Which strain along [001] under uniaxial stress gives Ni2SiGe (Pmm2) a Fermi velocity of 5.952 ×10⁵ m/s, within 0.004 ×10⁵ m/s? Runs with LDA in SIESTA 5.4.2 settle it. Structures had been relaxed with PBEsol before these calculations. Calculations can be done at 0, +0.8, +1.6 and +2.4 % and at no other setting.

At 0 % the result is 5.863 ×10⁵ m/s. Starting at the extreme setting left a value that is too low. Every remaining setting lies on one side. The next run uses +1.6 % and gives 5.931 ×10⁵ m/s. A straight line through the last two runs reaches the target at about +2.09 %. The nearest available setting is +2.4 %, which gives 5.952 ×10⁵ m/s. This is within the tolerance of the target, so the search ends.